### Search over biaxial strain in its plane for a target mean nearest-neighbour distance of TaSnSe2S2 (single layer)

It is to be determined at which biaxial strain in its plane the mean nearest-neighbour distance of TaSnSe2S2 (single layer) is 2.5474 Å, with a tolerance of 0.0006 Å. SevenNet-l3i5 calculations in SevenNet 0.13.0 are used for this. For this question, results can be obtained at -1.6, -0.8, 0, +0.8 and +1.6 % only.

A first run was made at 0 %, giving 2.5499 Å.

The result so far is too high. Given that stretching a crystal usually moves its atoms apart, the appropriate next setting is -0.8 %, and the value obtained with it is 2.5471 Å.

The value is accepted, since it falls within the tolerance of the target. The search ends after two runs.

The setting that would give exactly 2.5474 Å is estimated at about -0.714 % by interpolation between the runs.